## Finding the biaxial strain in the (0001) plane that gives WS2 (P6_3/mmc) the right effective hole mass

Calculations with LDA in ABINIT 10.8.3 are used to track down the biaxial strain in the (0001) plane at which the effective hole mass of WS2 (P6_3/mmc) comes to 0.59 mₑ, allowing a margin of 0.01 mₑ. Before these calculations, the crystal structures had been relaxed with a different method, PBE+D3(BJ). Because runs can only be performed at 0, +1.2, +2.4 and +3.6 %, the question comes down to choosing among these settings.

At 0 %, the opening run comes out at 0.63 mₑ. The search began at the edge of the range, where the result turned out too high. That narrowed the options to settings on one side only, and the following run, with +1.2 %, gives 0.59 mₑ. The result sits close enough to the target to count as a hit, and the search finishes after two runs.